Target: an effective electron mass of 0.271 mₑ (within 0.030 mₑ) among 9 crystals of space group C2 that contain germanium. Candidates are calculated one at a time with PBE using GPAW.

Known minimum direct gap of the candidates, from earlier calculations:

| candidate | minimum direct gap (eV) |
|---|---|
| Hf3Ge3N8 | 1.727 |
| GePb2O6 | 0.408 |
| SiGe3O8 | 3.616 |
| Si2GeSn3N8 | 1.023 |
| Ge3Sn3N8 | 0.505 |
| Hf2GeO6 | 4.497 |
| Zr3Ge3N8 | 1.657 |
| Ge4Se5S3 | 1.909 |
| MgHg3Ge2Se8 | 0.562 |

In earlier results for crystals of space group C2 that contain germanium, those whose minimum direct gap is larger mostly have a larger effective electron mass. The selection follows this rule, restricted to crystals of space group C2 that contain germanium.

1. The search begins with MgHg3Ge2Se8, whose effective electron mass comes out at 0.087 mₑ.
2. The result falls short of the target. Next is Si2GeSn3N8, whose minimum direct gap is larger at 1.023 eV, and it gives 0.193 mₑ.
3. Drawing a straight line through the last two results gives a minimum direct gap near 1.362 eV. Zr3Ge3N8, with 1.657 eV, is the closest left and gives 0.749 mₑ.

The search did not find the wanted crystal. Its minimum direct gap should fall between 1.023 eV and 1.657 eV, going by the rule followed and the results from three runs. No candidate left untried lies in that interval. The closest result was for Si2GeSn3N8, with 0.193 mₑ.